For ZnO (zinc blende), we look for the strain along [111] under uniaxial stress that gives a density of 5.42 g/cm³ within 0.01 g/cm³. Each run is a calculation with PET-OMat-S in UPET 0.3.1. Each run must use one of the following settings: -3, -1.5, 0, +1.5 and +3 %.

We begin at 0 % and obtain 5.45 g/cm³. Because the current value is too high and stretching a crystal usually lowers its density, the setting is moved accordingly. The run at +3 % gives 5.38 g/cm³. A linear estimate from the last two runs places the target near +1.3 %. We therefore run at +1.5 %, the closest setting available, and obtain 5.42 g/cm³. This meets the target: at +1.5 %, the value is 5.42 g/cm³.